Task: find which of 12 films with (110) faces that contain tin has an ionisation energy of 4.4 eV, within 0.1 eV. Ionisation energy calculated one candidate at a time with PBEsol in GPAW 26.7.0. From earlier calculations, band gap is already available for each candidate:

```
candidate,crystal structure,film,band gap (eV)
WSnTe2S2(110),Imm2,5.4 Å,0.5
SnSiO4(110),C222_1,10.2 Å,2.5
PbSnS2(110),P4/mmm,11.8 Å,1.0
Sn4Pb2Te3Se3(110),P2/m,7.6 Å,0.5
TiSnS4(110),–,"8 Å, S at the surface",0.6
SnS(110),rock salt,8.1 Å,0.8
ZnSnSb2(110),I-42d,4.5 Å,0.5
Cs2SnCl6(110),Fm-3m,14.6 Å,2.6
SnO2(110),rutile,6.7 Å,1.2
Sn(110),diamond,"11.6 Å, H-capped",0.3
Ge3Sn(110),C2/m,"11.9 Å, H-capped",0.5
Hf3Sn3Se2S10(110),–,"8 Å, Se at the surface",0.7
```

Earlier results for films with (110) faces that contain tin show that a larger band gap mostly goes with a higher ionisation energy. This guides the choice of candidates here.

First candidate: WSnTe2S2(110). Ionisation energy: 5.3 eV. Above target, so smaller band gap next: Sn(110), band gap 0.3 eV, gives 4.4 eV. That meets the target of 4.4 eV, so this crystal is the one looked for. Stopped after two runs.